At which strain along [110] under uniaxial stress does the transverse strain of Li3Sb (Fm-3m) reach -0.14 %, within 0.03 %? Calculations with PBEsol+D3 in SIESTA 5.4.2 answer this. Runs are possible only at -1.6, -0.8, +0.8 and +1.6 %.

The first run is at +1.6 %. It gives -0.24 %.

The result is too low. Recall that a crystal that is stretched in one direction usually shrinks across it. We therefore try -0.8 % and get 0.16 %.

A straight line through the last two runs reaches the target at about +1.00 %. The nearest available setting is +0.8 %. It gives -0.13 %.

This is within the tolerance of the target value. We stop here after three runs.

The table gives every run from above, in the order of calculation.

```
strain (%)	transverse strain (%)
1.6	-0.24
-0.8	0.16
0.8	-0.13
```